**Finding the biaxial strain in the plane normal to [111] that gives BaS (rock salt) the wanted pressure**

The question is at which biaxial strain in the plane normal to [111] the pressure of BaS (rock salt) reaches 1.24 GPa, within 0.09 GPa. We answer it with PBE calculations in the unnamed code. The set of possible runs is limited to -2.5, -2.08, -1.25, -0.83, +0.42, +1.25, +1.67, +2.08 and +2.5 %.

At −0.83 %, the first calculation comes out at 0.39 GPa. The current value is too low. It is known that stretching a crystal lowers the pressure in it. Following that, the next setting is −2.08 %, with a result of 1.02 GPa. Using a straight line through the two latest runs, we'd expect the target at about −2.52 %. We run the nearest setting, −2.5 %, and get 1.24 GPa. With 1.24 GPa at −2.5 %, the target is met, after three runs altogether.